Search for a target mean nearest-neighbour distance in a set of crystals that contain silicon

Among 12 crystals that contain silicon, a crystal with a mean nearest-neighbour distance of 2.612 Å, within 0.040 Å, is sought. The candidates are calculated individually with MACE-MPA-0+D3(BJ) in MACE 0.3.16.

For all candidates, the mean atomic mass is available in advance, as follows.

| candidate | structure | mean atomic mass (u) |
|---|---|---|
| SiGe4SnN8 | Pm | 39.2 |
| NiRuSi2 | P2_1 | 54.0 |
| SiC | zinc blende | 20.0 |
| SiC7 | P3m1 | 14.0 |
| Zn4Si3GeSb8 | P-4 | 87.0 |
| SiBiTe3 | P-31m | 124.0 |
| MgSiN2 | R-3m | 20.1 |
| ZnGa6SiN8 | Pm | 39.0 |
| Cd2SiGeN4 | I-4 | 47.7 |
| SiGeO4 | P2_1 | 27.5 |
| Hf2SiGeO8 | Cm | 48.8 |
| Si3GeSn4O16 | Pmm2 | 37.0 |

For crystals that contain silicon, previous results indicate that the mean nearest-neighbour distance is mostly larger where the mean atomic mass is higher. The choice of candidates is guided accordingly.

Hf2SiGeO8 is calculated first. Its mean nearest-neighbour distance is 1.763 Å. The result is too low, so a crystal with a higher mean atomic mass is taken next: SiBiTe3, with a mean atomic mass of 124.0 u. It gives 2.607 Å. This is the crystal that was sought, and the search ends here.